Which of 11 crystals of space group P3m1 has a longitudinal speed of sound of 3.300 km/s, within 0.070 km/s? Candidates were calculated one after another with Stillinger-Weber in LAMMPS. Each candidate's mean atomic mass, known in advance, appears in the table below.

| candidate | mean atomic mass (u) |
|---|---|
| Zn4TeSe3 | 78 |
| Cd4TeSe3 | 102 |
| ZnCd3SeS3 | 72 |
| Zn2Cd2Te3Se | 102 |
| Hg4TeSe3 | 146 |
| Zn2Cd4Se3S3 | 76 |
| Zn2HgTe3 | 119 |
| Zn3TeSeS | 72 |
| Cd4HgTe5 | 129 |
| Zn4Hg2Te3Se3 | 107 |
| Hg6Se5S | 136 |

Among crystals of space group P3m1, a higher mean atomic mass has mostly gone with a lower longitudinal speed of sound in earlier results. The search was guided by this relation.

For Zn2Cd4Se3S3, the first candidate, the calculated longitudinal speed of sound is 4.636 km/s. Being too high, the value calls for a higher mean atomic mass. For Zn2HgTe3, with 119 u, the result is 3.338 km/s. Since its value matches the target of 3.300 km/s within the tolerance, this crystal is the one that was looked for.